The question is at which number of layers the electron affinity of GaInSe2 (C2/m) reaches 4.096 eV, within 0.020 eV. Calculations with HSE06@PBE in GPAW 26.7.0 answer it. Before these calculations, all structures were relaxed with PBE+D3(BJ). Calculations can be performed at 1, 2, 3 and 4 layers and at no other setting.

At 2 layers, the first run gives 3.937 eV. The value is too low. A single run cannot show the direction. So a second run is made at 1 layer, giving 3.783 eV. The last step went the wrong way. The next run is at 3 layers, on the other side. It gives 4.093 eV. At 3 layers the value is 4.093 eV. This is close enough to 4.096 eV. In total, three runs were made.